This brief searches 9 antimony-doped crystals for one whose substitution energy is 1.410 eV, to within 0.200 eV. Each candidate is calculated in turn with PET-OMat-S, using UPET. Below, the distance to the site's neighbours of each candidate is given as found in earlier calculations.

| candidate | crystal structure | defect | mean distance to neighbours (Å) |
|---|---|---|---|
| ScAuSn | half-Heusler | Sb-doped, cell of 24 atoms | 2.86 |
| MoSiC2 | P-4m2 | Sb-doped, cell of 32 atoms | 2.17 |
| Zr2SiGeO8 | P-4m2 | Sb-doped, cell of 24 atoms | 1.98 |
| Ba2TiNbO6 | P4/mmm | Sb-doped, cell of 40 atoms | 2.24 |
| SiSn3O8 | Cmmm | Sb-doped, cell of 24 atoms | 2.06 |
| SnP | rock salt | Sb-doped, cell of 32 atoms | 2.79 |
| GeSn2C | P-4m2 | Sb-doped, cell of 32 atoms | 2.79 |
| Ge7Sn | P3m1 | Sb-doped, cell of 32 atoms | 2.68 |
| Sr3SnO | Pm-3m | Sb-doped, cell of 35 atoms | 3.70 |

Earlier results for antimony-doped crystals show that those with a larger distance to the site's neighbours mostly have a lower substitution energy. This guides the choice of candidates.

First in line is Sb-doped MoSiC2, with a calculated value of 0.873 eV. Too low. A smaller distance to the site's neighbours should help, so Sb-doped SiSn3O8 (2.06 Å) comes next and yields 1.512 eV. This is the crystal that was sought, and no further candidates need to be checked.